Which of 11 crystals that contain tin had a band gap of 1.797 eV, within 0.070 eV? To find out, we calculated the band gap of one candidate at a time, using HSE06@PBE in GPAW. We did not relax the structures in this step. They had already been relaxed with rVV10.

Before starting, we collected the known mean atomic mass of each candidate in a table.

| candidate | mean atomic mass (u) |
|---|---|
| Sn4Se3S (Pm) | 92.98 |
| GeSn3O4 (Cm) | 61.59 |
| SnPbTeSe (R3m) | 133.12 |
| NbSn2BiO6 (Pmm2) | 63.53 |
| GeSnBi4Te8 (P-1) | 146.29 |
| GeSnO2 (P4/nmm) | 55.83 |
| Ge7SnSe7S (Pm) | 75.75 |
| CdSnO2 (Cmc2_1) | 65.78 |
| GeSnTeSe (Pm) | 99.48 |
| Sn3Pb3Te3SeS2 (Cm) | 125.30 |
| SnPbO2 (P4mm) | 89.48 |

Our choice was guided by earlier results for crystals that contain tin. In those, a higher mean atomic mass had mostly come with a smaller band gap.

1. We started with Sn4Se3S. Its band gap was 1.033 eV.
2. The result was below the target. We therefore picked GeSnO2, with a lower mean atomic mass of 55.83 u, and got 1.756 eV.

Its result fell within the tolerance of the target, and we ended the search after two runs.